### Finding the strain along [010] under uniaxial stress that gives Ga5InAs2N4 (Cm) the wanted mean nearest-neighbour distance

Task: find the strain along [010] under uniaxial stress at which the mean nearest-neighbour distance of Ga5InAs2N4 (Cm) reaches 2.0712 Å, within 0.0008 Å. We answer this with MACE-MPA-0 calculations in MACE 0.3.16. Only the settings -3, -1.5, 0, +1.5 and +3 % can be used for the runs.

First we calculate at -3 %. This gives 2.0662 Å. The value so far is too low. Since stretching a crystal usually moves its atoms apart, we move to 0 %. It gives 2.0752 Å. A linear estimate from the last two runs gives about -1.3 %. The nearest setting available is -1.5 %. There we get 2.0708 Å. This is within the tolerance, so the search ends.

The next table shows every run described above, in order.

```
strain (%)  mean nearest-neighbour distance (Å)
-3                                       2.0662
0                                        2.0752
-1.5                                     2.0708
```